This search asks at which pressure the lattice parameter c of ZrWSnSe6 (P3m1) reaches 17.7101 Å, within 0.0700 Å. rev-vdW-DF2 calculations in Quantum ESPRESSO answer it. For this question, the data set offers runs at 0, 2, 4 and 6 GPa and nowhere else.

Starting at 2 GPa, the calculation gives 17.8333 Å.

So far the result is too high. Because pressure usually shortens the lattice parameters, the next run uses 6 GPa and obtains 17.2467 Å.

Runs at 2 GPa and 6 GPa lie on either side of the target. The next run, at 4 GPa between them, returns 17.4884 Å.

The search ends without a match. The target of 17.7101 Å lies between the results for the neighbouring settings 2 GPa and 4 GPa, yet both miss the tolerance. Of the two, 2 GPa comes closest with 17.8333 Å. Linear interpolation puts the target at roughly 2.7 GPa.

This table collects the runs described so far and keeps their order of execution.

```
pressure (GPa),c (Å)
2,17.8333
6,17.2467
4,17.4884
```